This part looks for a crystal among 10 crystals of three elements whose longitudinal speed of sound is 7.754 km/s, with a tolerance of 0.100 km/s. Candidates are calculated one after the other with PBE, using the unnamed plane-wave code.

The table below lists the volume per atom of each candidate, taken from earlier calculations.

<table>
<tr><th>candidate</th><th>structure</th><th>volume per atom (Å³)</th></tr>
<tr><td>Ba3Sn2O7</td><td>I4/mmm</td><td>15.917</td></tr>
<tr><td>ZrGeO4</td><td>Cmmm</td><td>11.459</td></tr>
<tr><td>NbSbO4</td><td>Pnna</td><td>14.281</td></tr>
<tr><td>Ga4Te5S</td><td>P1</td><td>31.664</td></tr>
<tr><td>Ti2GeO6</td><td>C2</td><td>18.249</td></tr>
<tr><td>ScGa2N3</td><td>P6_3mc</td><td>12.713</td></tr>
<tr><td>SrZnO2</td><td>Pnma</td><td>14.198</td></tr>
<tr><td>Hf4C3N</td><td>Pm-3m</td><td>12.373</td></tr>
<tr><td>MgSnO3</td><td>R-3</td><td>11.710</td></tr>
<tr><td>HfVSi2</td><td>Pmmm</td><td>15.343</td></tr>
</table>

Among crystals of three elements, the longitudinal speed of sound has mostly been found to decrease as the volume per atom becomes larger in earlier results, so this helped decide which candidate to try next.

The search starts with Ba3Sn2O7, which gives 5.368 km/s.

This is too low, so the next candidate has a smaller volume per atom: ZrGeO4, with 11.459 Å³. It gives 7.809 km/s.

The result is within the tolerance, which means this crystal is the answer, found after two runs.